Which of the 15 crystals of space group C2/m that contain nitrogen reaches a band gap of 0.610 eV, within 0.090 eV, follows from calculations with LDA in VASP, run for one candidate at a time. A separate method, r2SCAN, supplies the relaxed crystal structures used here. Each candidate comes with a known mean atomic mass, given below.

| candidate | mean atomic mass (u) |
|---|---|
| ScCN | 23.66 |
| ZrHf2TiN4 | 69.01 |
| YIn4N5 | 61.82 |
| ScInN2 | 46.95 |
| Zr2Ti2NbN5 | 44.11 |
| LuCN | 67.00 |
| Hf6CN5 | 96.08 |
| MgZn2C3N6 | 22.93 |
| Zr5CN4 | 52.42 |
| YCN | 38.31 |
| YAl4N5 | 26.69 |
| Mg2ZnC3N6 | 19.51 |
| Hf4CN3 | 96.00 |
| TaNb2N3 | 68.13 |
| YGa4N5 | 43.78 |

Earlier results for crystals of space group C2/m that contain nitrogen show that those with a higher mean atomic mass mostly have a smaller band gap. This guides the choice of candidates.

1. A calculation for Mg2ZnC3N6, the first candidate, gives a band gap of 2.841 eV.
2. Too high. A candidate with a higher mean atomic mass follows, namely ZrHf2TiN4 at 69.01 u, and yields 0.000 eV.
3. A straight line through the last two results puts the target at a mean atomic mass of about 58.38 u. Among the remaining candidates, YIn4N5 comes nearest (61.82 u) and gives 0.420 eV.
4. A linear estimate from the last two results places the target near a mean atomic mass of 58.57 u. The closest candidate left is Zr5CN4, at 52.42 u, which yields 0.000 eV.
5. Zr5CN4 moves the result away from the target, which shows that the mean atomic mass alone does not decide the outcome. Since the value lies below the target, the search picks YCN, whose mean atomic mass of 38.31 u is lower. It gives 0.619 eV.

With this match, the search concludes after five runs.